Using PBE in the unnamed code, the density is calculated for candidates from 9 crystals that contain calcium in turn until one lies within 0.2 g/cm³ of 4.2 g/cm³. The mean atomic mass is already known for every candidate and is listed below.

| candidate | structure | mean atomic mass (u) |
|---|---|---|
| Ca2ZrN2 | R-3m | 39.88 |
| Ca2Cu5 | F-43m | 56.84 |
| Ca7Y | P-4m2 | 46.18 |
| CaAu4 | Cmmm | 165.59 |
| CaHg | CsCl type | 120.33 |
| Ca2P | antifluorite | 37.04 |
| CaO | R3m | 28.04 |
| CaGe2N3 | I4/mmm | 37.89 |
| Ca3ZrN3 | Pm-3m | 36.21 |

In earlier results for crystals that contain calcium, the mean atomic mass and the density mostly rise together: a higher mean atomic mass comes with a higher density. This is used to select candidates.

For the first candidate, Ca7Y, the density comes out as 1.9 g/cm³.

The result is too low, so the next candidate has a higher mean atomic mass: CaHg, at 120.33 u. It gives 7.3 g/cm³.

To bring the value down, Ca2Cu5 is calculated next, with a lower mean atomic mass of 56.84 u. It yields 3.7 g/cm³.

No remaining candidate has a mean atomic mass between 56.84 u and 120.33 u, which is where the results and the search rule place the wanted crystal. The search therefore ends without a match after three runs. Of the crystals computed, Ca2Cu5 came closest, with 3.7 g/cm³.